For 15 crystals that contain indium, PBEsol calculations in GPAW 26.7.0 determine the effective electron mass one crystal at a time until one matches 0.27 mₑ within 0.02 mₑ.

Earlier calculations supply these values of the minimum direct gap for the candidates:

\begin{tabular}{lrr}
\hline
candidate & structure & minimum direct gap (eV) \\
\hline
In2CuAgCl8 & P-4 & 1.284 \\
In2SnF6 & Fm-3m & 3.054 \\
ScInB2S6 & R-3 & 1.618 \\
Sc2AlIn3N6 & C2/m & 2.081 \\
Zn3In2Si3N8 & Pm & 0.674 \\
CsInBrCl & P4mm & 2.736 \\
InBN2 & P3m1 & 0.823 \\
InBiF4 & Cmmm & 1.686 \\
Cs2LiInCl4 & P4mm & 3.224 \\
Na2InH4IO4 & P4/nmm & 3.138 \\
Al2InSbP2 & I-4m2 & 0.906 \\
Sr2TaInO6 & Fm-3m & 4.256 \\
Y2ScInO6 & R3 & 3.968 \\
AlGaInAs3 & Cm & 0.540 \\
AlInO3 & Cm & 2.145 \\
\hline
\end{tabular}

Among crystals that contain indium, a larger minimum direct gap mostly goes with a larger effective electron mass, according to earlier results. The search uses this to pick candidates.

We start with Na2InH4IO4, whose effective electron mass comes out as 0.37 mₑ.

Too high, so we choose CsInBrCl, whose minimum direct gap is smaller at 2.736 eV. Its result is 0.32 mₑ.

The last two results, joined by a straight line, point to a minimum direct gap of about 2.334 eV. Of the candidates left, AlInO3 lies closest with 2.145 eV. It gives 0.26 mₑ.

The result falls within the tolerance of the target, so this crystal is the one sought, found after three runs.